**Looking through crystals that contain oxygen for the right volume per atom**

Which of the 9 crystals that contain oxygen has a volume per atom of 12.75 Å³, give or take 0.40 Å³? I checked one candidate at a time with PBEsol+D3 calculations in GPAW. The table gives the mean atomic mass, known beforehand, for each candidate.

\begin{tabular}{lr}
\hline
candidate & mean atomic mass (u) \\
\hline
CuO (Cccm) & 40 \\
BaTaO3 (cubic perovskite) & 73 \\
BiO (R3m) & 112 \\
SrNbO3 (cubic perovskite) & 46 \\
SnO (P4/nmm) & 67 \\
CuO (P4/nmm) & 40 \\
PbO (P4/nmm) & 112 \\
TiO (WC type) & 32 \\
MgO2 (R-3m) & 19 \\
\hline
\end{tabular}

Among crystals that contain oxygen, a higher mean atomic mass has mostly gone with a larger volume per atom in earlier results. That steered which candidate I picked next.

I started with PbO, which gave 18.90 Å³.

That is too high, so the next candidate needed a lower mean atomic mass: SnO, with 67 u. It gave 16.46 Å³.

Too high, so I picked CuO (Cccm), whose mean atomic mass of 40 u is lower. Its result was 10.64 Å³.

Drawing a straight line through the last two points suggests a mean atomic mass of roughly 50 u. The closest remaining candidate is SrNbO3, at 46 u, which gave 12.81 Å³.

That matches the target of 12.75 Å³, so the search among the crystals ended here after four runs.